### Finding the share of Cd replaced by Hg that gives Cd4TeSeS2 (Amm2) a chosen lattice parameter a

At which share of Cd replaced by Hg does the lattice parameter a of Cd4TeSeS2 (Amm2) reach 4.3988 Å within 0.0020 Å? Determined by calculations with PET-OMat-S in UPET 0.3.1. Of all settings, only 0, 25, 50, 75 and 100 % can be used for runs.

Run 1 at 25 %: 4.3829 Å. The result is too low, but a single run does not give the direction. At 50 %: 4.3918 Å.

By a straight line through the last two runs, the target lies at about 70 %. Run at 75 %, the nearest available: 4.3982 Å. The search is complete after three runs, as this result lies within tolerance.